# Biaxial strain in the (0001) plane as a control parameter for the mean nearest-neighbour distance of SiGe3 (P3m1)

The question addressed here is the biaxial strain in the (0001) plane needed for the mean nearest-neighbour distance of SiGe3 (P3m1) to reach 2.4287 Å within 0.0009 Å. It is answered by Tersoff calculations run in LAMMPS 22 Jul 2025. Calculations are available only at 0, +1, +2 and +3 %.

The first run, at 0 %, gives 2.4137 Å. So far the value is too low. It is known that stretching a crystal usually moves its atoms apart. The next run accordingly used +2 % and obtained 2.4285 Å. With this result inside the tolerance, the search is complete.